### Locating the biaxial strain in the (0001) plane at which Li2NbBiO6 (R-3) attains a required minimum optical phonon frequency

Using VASP 6.6.1 with PBE, we determined which biaxial strain in the (0001) plane brings the minimum optical phonon frequency of Li2NbBiO6 (R-3) to 99.87 cm⁻¹, allowing a deviation of 3.00 cm⁻¹. Runs are available at 0, +0.75, +1.5 and +2.25 % and at no other settings.

A calculation at 0 % gives a value of 116.20 cm⁻¹. Since the first run was made at an extreme setting and the value obtained was too high, the remaining settings all lie on one side. Of these, +0.75 % is the next, and it gives 105.61 cm⁻¹. A straight line through the last two runs reaches the target at about +1.16 %. The nearest available setting is +1.5 %, which gives 92.64 cm⁻¹. Although the target of 99.87 cm⁻¹ is bracketed by the results for the adjacent settings +0.75 % and +1.5 %, both lie outside the tolerance. Of the two, +0.75 % gives the closer value, 105.61 cm⁻¹. Linear interpolation suggests that the target would be reached at roughly +1.08 %.

The runs discussed in this section are tabulated below in order of execution.

```
strain (%)  min. optical phonon at Γ (cm⁻¹)
0                                    116.20
0.75                                 105.61
1.5                                   92.64
```